Which of these 15 films that contain aluminium has a band gap of 1.084 eV, within 0.070 eV? We find out by calculating band gap for one candidate after another with LDA in VASP 6.6.1.

The table below collects the mean nearest-neighbour distance of the candidates, as found in earlier calculations.

```
candidate,crystal structure,film,mean nearest-neighbour distance (Å)
Al5AsP4(11-20),R3m,7.8 Å,2.33
AlInSbN(11-20),R3m,3.8 Å,2.06
Al2In4Au3(111),–,"11 Å, Al at the surface",2.77
InAlSb2(11-20),R3m,11.1 Å,2.68
Al5Ni2(11-20),R-3m,4.2 Å,2.44
AlNi4Si3(100),–,"10 Å, Al at the surface",2.26
Al2BiAs(11-20),R3m,6.3 Å,2.51
AlNi(10-11),P6/mmm,10.5 Å,2.36
Al4CuRh(100),I422,5.9 Å,2.44
Al2In3AsP4(11-20),R3m,4.0 Å,2.38
AlGa4As3P2(11-20),R3m,7.8 Å,2.37
Al3GaSbAs3(010),Cm,10.2 Å,2.45
ScAlO3(11-20),R-3,10.0 Å,1.89
Ta2NbAl9(100),C2/m,8.5 Å,2.67
InAlN2(11-20),P3m1,8.2 Å,1.91
```

So to pick the next candidate, we lean on what earlier results show for films that contain aluminium: those with a larger mean nearest-neighbour distance mostly have a smaller band gap.

First up is Al4CuRh(100): 0.000 eV. This is too low. A crystal with a smaller mean nearest-neighbour distance is next. This is AlNi4Si3(100), with a mean nearest-neighbour distance of 2.26 Å. It gives 0.000 eV. Too low. Next is InAlN2(11-20), whose mean nearest-neighbour distance is smaller at 1.91 Å, and it gives 1.046 eV. This crystal fits, and the search ends after three runs.